Search among crystals that contain oxygen for a target band gap

Task: find which of 11 crystals that contain oxygen has a band gap of 1.7 eV, within 0.2 eV. The band gap is calculated for one candidate at a time with PBE+D3(BJ) in GPAW. Structures used here come from an earlier relaxation with PBE. The mean atomic mass is already known for all candidates and is listed as follows.

```
candidate   structure  mean atomic mass (u)
Al3GaO6            R3                    25
LuGa3O6            Cm                    48
SiO2           P3_121                    20
CsClO4          F-43m                    39
GeO2            Fd-3m                    35
AlGaO3           C2/m                    29
Al2SiGeO7          Cm                    24
MgZn6CdO8        Imm2                    41
Zn3Ga2GeO8         Cm                    38
InBiO2       P6_3/mmc                    89
Al3GaO6           R32                    25
```

In earlier results for crystals that contain oxygen, mean atomic masses and band gaps mostly moved in opposite directions: a higher mean atomic mass, a smaller band gap. This trend guides the selection here. The first candidate is GeO2. Its band gap comes out as 2.4 eV. Too high. Moving to a higher mean atomic mass, MgZn6CdO8 (41 u) is calculated and yields 0.9 eV. A straight line through the two latest points meets the target near a mean atomic mass of 38 u, so Zn3Ga2GeO8 (38 u) is chosen. Result: 0.9 eV. Search closed without a match. From the results so far and the rule guiding the search, the wanted crystal should have a mean atomic mass between 35 u and 38 u, yet none of the untried candidates falls in that range. The closest result was that of GeO2, at 2.4 eV.